### A crystal with a chosen minimum direct gap among crystals that contain carbon

Among 11 crystals that contain carbon, which one has a minimum direct gap of 1.789 eV to within 0.200 eV? I find out by calculating candidates one by one with RPBE, in SIESTA 5.4.2. Before these calculations I relaxed the crystal structures with a different method, PBEsol.

Known beforehand is the mean atomic mass of each candidate. It is listed here.

```
candidate  structure  mean atomic mass (u)
CdCO3           R-3c                    34
ZrSiC2          P3m1                    36
Si3CO8            C2                    19
SiC             P3m1                    20
ZnCO3           R-3c                    25
Si3CO8          P3m1                    19
HfSiC2          P3m1                    58
HgSe2C2           Pc                    77
Sn3CO8            C2                    41
Ge3CO8            C2                    30
TiSiC2          P3m1                    25
```

Earlier results for crystals that contain carbon show that those with a higher mean atomic mass mostly have a smaller minimum direct gap, and I use this to guide the choice.

A first calculation, for Si3CO8 (P3m1), gives a minimum direct gap of 5.073 eV.

That is too high, so I turn to a crystal with a higher mean atomic mass: HfSiC2, whose mean atomic mass is 58 u. It gives 0.946 eV.

That is too low, so I turn to a crystal with a lower mean atomic mass: Sn3CO8, whose mean atomic mass is 41 u. It gives 1.726 eV.

This is the crystal I was looking for.